Calculations with Quantum ESPRESSO 7.5 at the LDA level were carried out candidate by candidate to find which of 15 crystals of space group Pnma has a mean nearest-neighbour distance of 2.397 Å within 0.040 Å. The table below gives the known mean atomic mass for all candidates.

| candidate | mean atomic mass (u) |
|---|---|
| YTiO3 | 37 |
| MnCoSi | 47 |
| TiPdSi | 61 |
| ZrPbS3 | 79 |
| PbCl2 | 93 |
| MnAs | 65 |
| TiB | 29 |
| PbI2 | 154 |
| LaGe | 106 |
| PbBr2 | 122 |
| LaCu | 101 |
| IrSi | 110 |
| AlInTe2 | 99 |
| TiNiGe | 60 |
| LaSi | 83 |

Since earlier results for crystals of space group Pnma show that a higher mean atomic mass mostly goes with a larger mean nearest-neighbour distance, the candidates are chosen with this in mind. The first candidate is TiPdSi, with a calculated mean nearest-neighbour distance of 2.451 Å. Being too high, this led us to a candidate with a lower mean atomic mass, namely TiNiGe (60 u), for which the calculation gives 2.400 Å. The search therefore ends with this crystal, which is the one that was sought.